The aim is to find the strain along [110] under uniaxial stress at which TiCo4W (F-43m) has a density of 10.70 g/cm³, to within 0.01 g/cm³. Calculations use MACE-MPA-0 in MACE. The choice of setting is limited to -3, -2, -1 and 0 %.

A first calculation at 0 % yields 10.59 g/cm³. The current result is too low. It is known that stretching a crystal usually lowers its density. This points to -1 %, which gives 10.63 g/cm³. A straight line through the last two runs reaches the target at about -2.7 %. The nearest available setting is -3 %. It gives 10.69 g/cm³. That is close enough to 10.70 g/cm³. No further runs are needed.